Here I look among 13 crystals that contain titanium for one with a formation energy of -2.8307 eV/atom within 0.1000 eV/atom, calculating each candidate in turn with LDA in VASP 6.6.1. Here is the mean nearest-neighbour distance of each candidate as known from earlier calculations.

| candidate | structure | mean nearest-neighbour distance (Å) |
|---|---|---|
| ZrTiMo2N4 | Pmm2 | 2.129 |
| BaSrZrTiO6 | Pmmm | 2.142 |
| TiPb2BiO6 | Fm-3m | 2.140 |
| TiCu | Pmma | 2.585 |
| MgTiSnO5 | Cmc2_1 | 1.930 |
| HfTi3Si4 | Pmma | 2.610 |
| TiFeNi4Pt2 | Pmmm | 2.543 |
| BaCaTi2O6 | P4/mmm | 2.081 |
| TiNi2B | Heusler | 2.350 |
| HfTi3Ge2 | I4mm | 2.637 |
| Ti5TaSi2C4 | P-3m1 | 2.187 |
| TiVSi2 | Cmmm | 2.487 |
| TiNb2CoCu6 | P4mm | 2.457 |

I choose using a trend from earlier results for crystals that contain titanium: where the mean nearest-neighbour distance is larger, the formation energy is mostly higher as well.

For TiNb2CoCu6, my first candidate, I obtain 0.0093 eV/atom.

Too high. I move to a smaller mean nearest-neighbour distance and choose MgTiSnO5 (1.930 Å), which gives -2.8080 eV/atom.

The result is within the tolerance, so this is the crystal I wanted.